Screening crystals of two elements for a crystal with a given heat capacity at 300 K

The task is to find, among 14 crystals of two elements, one whose heat capacity at 300 K is 24.33 J/(K·mol of atoms), within 0.30 J/(K·mol of atoms). Candidates are calculated one after another with PET-OMAD-S in UPET.

The table below lists the volume per atom for each candidate, taken from earlier calculations.

| candidate | structure | volume per atom (Å³) |
|---|---|---|
| GeC | zinc blende | 11.9 |
| CaAl2 | cubic Laves | 20.9 |
| VB2 | P6/mmm | 7.7 |
| AlPt | P2_13 | 14.4 |
| Ag3Pd | Cu3Au type | 16.0 |
| WSi2 | I4/mmm | 13.4 |
| SrPd | Cmcm | 26.2 |
| CaCl2 | Pbcn | 27.0 |
| AgAu3 | Cu3Au type | 16.8 |
| VP | NiAs type | 12.9 |
| SiGe3 | P-4m2 | 22.0 |
| VPt | Pmma | 13.8 |
| VPt | P4/mmm | 13.8 |
| CdAs2 | I4_122 | 24.8 |

We choose candidates with one rule in mind: in earlier results for crystals of two elements, those with a larger volume per atom mostly had a higher heat capacity at 300 K. For VP, the first crystal calculated, the heat capacity at 300 K is 21.11 J/(K·mol of atoms). Because the result is too low, AgAu3 is calculated next. Its volume per atom of 16.8 Å³ is larger, and it yields 25.47 J/(K·mol of atoms). A straight line through the last two results puts the target at a volume per atom of about 15.8 Å³. Of the remaining candidates, Ag3Pd comes closest, with 16.0 Å³, and gives 25.08 J/(K·mol of atoms). That result is too high, so a crystal with a smaller volume per atom comes next: AlPt, whose volume per atom is 14.4 Å³. It gives 23.27 J/(K·mol of atoms). The search comes up empty this time. Every result so far, together with the rule we followed, points to a volume per atom between 14.4 Å³ and 16.0 Å³ for the wanted crystal. Yet no untried candidate has a value in that window. Ag3Pd came closest, with 25.08 J/(K·mol of atoms).